Search over share of Re replaced by W for the target density of ReO3 (ReO3 type)

For ReO3 (ReO3 type), we vary the share of Re replaced by W and calculate the density with LDA in VASP until it meets 7.37 g/cm³, within 0.01 g/cm³. For this question, the workflow performs runs at 0, 33.3, 66.7 and 100 % and at no intermediate setting.

Starting at 33.3 %, the calculation gives 7.27 g/cm³. Too low, and with only one run the right direction is unclear, so we probe 0 %, which returns 7.37 g/cm³. That is within the tolerance, which ends the search after two runs.